This report tracks a search: we vary the biaxial strain in the (001) plane for SnSiO4 (Cmmm) until its mean nearest-neighbour distance reaches 1.845 Å within 0.001 Å, calculating with PET-OMat-S in UPET. We restrict the search to -3, -2, -1 and 0 %, since the setup allows runs at these settings only.

The first run, at 0 %, gives 1.853 Å. The last run leaves the value too high. It is known that stretching a crystal usually moves its atoms apart. Accordingly, the next run takes −2 %, giving 1.837 Å. Drawing a straight line through the last two results, we expect the target at about −1.0 %. The closest setting we can use is −1 %, which gives 1.845 Å. This lies within the tolerance, and the search closes after three runs.